The question is at which pressure the lattice parameter c of Al2CoRu (P4/mmm) reaches 5.79 Å, within 0.01 Å. I answered it with PBEsol calculations in CP2K 2026.2. The calculations can only be done at 0, 3, 6 and 9 GPa. Any answer has to come from that set.

Starting at 6 GPa, the result is 5.77 Å. The value so far is too low. Since pressure usually shortens the lattice parameters, the next setting to try is 0 GPa, which gave 5.82 Å. A straight line through the last two runs hits the target at about 3.6 GPa. The nearest setting available is 3 GPa, which gives 5.79 Å. Good enough, as it's inside the tolerance, and the search ends there.